The aim is to establish the biaxial strain in the (110) plane for which the density of WSi2 (I4/mmm) lies within 0.010 g/cm³ of 9.557 g/cm³. To this end, runs at several settings were made with rev-vdW-DF2 in CP2K. Calculations can be performed only at the following settings: -0.5, 0, +0.5 and +1 %.

At +0.5 %, the starting point, the result is 9.642 g/cm³.

At this stage the result is too high. It is known that stretching a crystal usually lowers its density, and the search therefore moves to +1 %, where the value is 9.563 g/cm³.

The result is thus close enough to the target, and the search is complete after two runs.